## Target volume per atom for InSb (zinc blende) through adjustment of the share of In replaced by Ga

This section describes a search: at which share of In replaced by Ga does the volume per atom of InSb (zinc blende) come to 29.416 Å³, within 0.300 Å³? The calculations were done with r2SCAN, using the unnamed plane-wave code. We can run the calculation at 0, 37.5, 62.5, 87.5 and 100 %, and at no other setting.

A first run at 100 % yields 28.813 Å³.

Because the first run already sat at the end of the range and came out too low, every remaining setting lies on one side of it. We therefore continued with 62.5 % and obtained 31.243 Å³.

Drawing a straight line through the last two results, we expect the target at about 91 %. The nearest setting we can use is 87.5 %, and it gives 29.605 Å³.

This meets the target of 29.416 Å³ within the tolerance, so no further runs are needed.